# Adjusting pressure to reach a chosen volume per atom in TaAsF8 (Cmmm)

For TaAsF8 (Cmmm), I searched for the pressure that brings the volume per atom to 13.684 Å³ ± 0.080 Å³. All runs used PBE+D3(BJ) in GPAW. In this setup, runs are possible only at 0, 0.5, 1, 1.5 and 2 GPa.

I began with a run at 1.5 GPa, which gave 14.039 Å³.

The value so far is too high. Since pressure lowers the volume per atom, I moved to 2 GPa, which gave 13.739 Å³. The result lies within the tolerance of the target, so no further runs are needed.